**Dependence of the density of Si3Ge3N8 (P-6) on biaxial strain in the (0001) plane**

The question is at which biaxial strain in the (0001) plane the density of Si3Ge3N8 (P-6) reaches 4.522 g/cm³, within 0.020 g/cm³. Calculations with PBEsol in VASP 6.6.1 answer it. Calculations are available only at -3, -1.5, 0, +1.5 and +3 %, so the answer must be chosen from these settings.

Starting at 0 % gives 4.323 g/cm³. Because stretching a crystal usually lowers its density, a value that is too low calls for a move to -1.5 %. That setting gives 4.425 g/cm³.

A linear estimate from the last two results puts the target at about -2.9 %, so the run is made at -3 %, the closest setting available, and gives 4.529 g/cm³. This agrees with the target of 4.522 g/cm³ within the tolerance, so the search ends after three runs.